# Searching crystals of four elements for a target formation energy

The task is to identify which of 17 crystals of four elements reaches a formation energy of -0.433 eV/atom within 0.060 eV/atom. Calculations with PET-OMAD-S in UPET treat one candidate at a time.

The table below lists the volume per atom of every candidate, taken from earlier calculations.

| candidate | volume per atom (Å³) |
|---|---|
| Zr2HfAlN (Cmcm) | 16.85 |
| Zn2SiSnBi4 (I-4) | 31.99 |
| ZrHf2Ta3N6 (P-62m) | 10.90 |
| Sc3GaB2N6 (Cm) | 11.17 |
| Ba2ScSbS6 (Fm-3m) | 24.25 |
| Mg4PNCl2 (I-4m2) | 16.95 |
| AgSbSeS (R3m) | 21.47 |
| GaAgSiSe4 (I-4) | 24.60 |
| Y4Pd4SiBi (P4/m) | 20.99 |
| AlCu2IN2 (I-4m2) | 13.04 |
| Li2ScTaS4 (P2/m) | 16.28 |
| ZrSi4GeN8 (R3m) | 9.48 |
| LiY3Mg3Ag2 (Amm2) | 23.42 |
| HfV2CN2 (P3m1) | 9.61 |
| GeSnSb4Se8 (Cm) | 26.90 |
| AlGaSbP (Cm) | 24.17 |
| Al3GaSb3P (Amm2) | 26.68 |

Within crystals of four elements, earlier results link a larger volume per atom to a higher formation energy in most cases. The candidates are chosen accordingly.

1. For Ba2ScSbS6, the first candidate, the calculation gives -1.331 eV/atom.
2. Because the result is too low, Zn2SiSnBi4 is calculated next. Its volume per atom of 31.99 Å³ is larger, and it yields 0.175 eV/atom.
3. The last two results, joined by a straight line, point to a volume per atom of about 28.87 Å³. GeSnSb4Se8, with 26.90 Å³, is the closest remaining candidate and gives -0.210 eV/atom.
4. Too high a value calls for a smaller volume per atom, so GaAgSiSe4 (24.60 Å³) follows. It gives -0.418 eV/atom.

The crystal therefore meets the requirement, and no further candidate is examined.